### Tuning the band gap of GaInS2 (P-3m1) by biaxial strain in the (0001) plane

Which biaxial strain in the (0001) plane gives GaInS2 (P-3m1) a band gap of 0.771 eV, within 0.030 eV? Runs with LDA in FLEUR are used to find it. Geometries were taken from a PBE+D3(BJ) relaxation done beforehand. Runs are available only at -1.5, -0.75, 0, +0.75 and +1.5 %.

At +0.75 %, the first run gives 0.625 eV. This lies below the target. A single run cannot show the trend, so the next run is at +1.5 %. The result is 0.486 eV. A linear estimate from the last two runs puts the target near -0.04 %. The closest setting is 0 %, which gives 0.770 eV. The search finished after three runs. The last result is within the tolerance.